At what biaxial strain in the (001) plane does Hf2SiSnO8 (I-4m2) arrive at a minimum direct gap of 3.52 eV, give or take 0.01 eV? The search below answers this with PBEsol calculations in Quantum ESPRESSO. Because runs can only be performed at -1, 0, +1 and +2 %, the question comes down to choosing among these settings.

Starting at +2 %, the calculation returns 3.40 eV. The search began at the edge of the range, where the result turned out too low. That narrowed the options to settings on one side only, and the following run, with +1 %, gives 3.45 eV. Fitting a straight line to the last two points puts the target near −0.4 %. At 0 %, the nearest setting available, the result is 3.49 eV. A straight line through the last two runs reaches the target at about −0.7 %. The nearest available setting is −1 %, which gives 3.52 eV. This result is close enough to the target of 3.52 eV, and the search stops.